# Selection of crystals that contain phosphorus by entropy at 298 K

Among 15 crystals that contain phosphorus, a crystal with an entropy at 298 K of 42.3 J/(K·mol of atoms) within 0.9 J/(K·mol of atoms) is sought. The entropy at 298 K is obtained for one candidate after another from PBEsol calculations in VASP.

The table below lists the mean nearest-neighbour distance of each candidate, as known from earlier calculations.

| candidate | structure | mean nearest-neighbour distance (Å) |
|---|---|---|
| Ga3Sb2P | Imm2 | 2.46 |
| K4CdP2 | R-3m | 2.89 |
| Y4PS3 | Pm-3m | 2.75 |
| AlGa3P4 | P-4m2 | 2.36 |
| Ta4AsP3 | C2 | 2.52 |
| SrCd2P2 | P-3m1 | 2.71 |
| LaNi2P2 | I4/mmm | 2.44 |
| YPO4 | I4_1/amd | 1.67 |
| Ga4SbAs2P | P-42m | 2.44 |
| GaBP2 | R3m | 2.07 |
| In4As3P | P-43m | 2.59 |
| LaP | rock salt | 2.99 |
| Al4Sb3P | P-43m | 2.52 |
| AlGa2SbP2 | I-4m2 | 2.43 |
| CuPN2 | I-42d | 1.76 |

Among crystals that contain phosphorus, a larger mean nearest-neighbour distance has in earlier results mostly gone with a higher entropy at 298 K. The choice of candidates is guided accordingly.

The first candidate is YPO4, whose entropy at 298 K comes out as 15.6 J/(K·mol of atoms). With the result too low, a candidate with a larger mean nearest-neighbour distance is selected, namely K4CdP2 at 2.89 Å. It yields 42.6 J/(K·mol of atoms). This crystal meets the target of 42.3 J/(K·mol of atoms) within the tolerance and is the one sought.